Calculations with PET-MAD-S 1.6 in UPET 0.3.1 are used to find the pressure at which NbNiSi4 (F222) attains a density of 5.563 g/cm³, to within 0.010 g/cm³. Calculations are available only at the settings 0, 2, 4, 6 and 8 GPa.

The opening run is made at 0 GPa and gives 5.433 g/cm³. The value obtained so far is too low. Since pressure raises the density, the next run uses 2 GPa, which gives 5.499 g/cm³. A straight line through the last two runs reaches the target at about 3.9 GPa. The nearest available setting is 4 GPa, which gives 5.563 g/cm³. This value lies within the tolerance of the target, so the search stops here.